Which biaxial strain in the (001) plane gives the wanted density for Al2AsP (P-4m2)

The density of Al2AsP (P-4m2) should come to 2.98 g/cm³, within 0.01 g/cm³. I searched for the biaxial strain in the (001) plane that does this, using PBEsol in GPAW 26.7.0. The calculations can only be done at 0, +1.5, +3 and +4.5 %, so those are the values to pick from.

I began with a run at 0 %. It came out at 3.06 g/cm³. The value is too high. From physics, stretching a crystal usually lowers its density. So the next run uses +1.5 %. The result is 3.02 g/cm³. From the last two runs, a linear estimate gives roughly +3.0 %. So I ran +3 %, the nearest setting. That gave 2.98 g/cm³. This lies within the tolerance of the target. The search took three runs.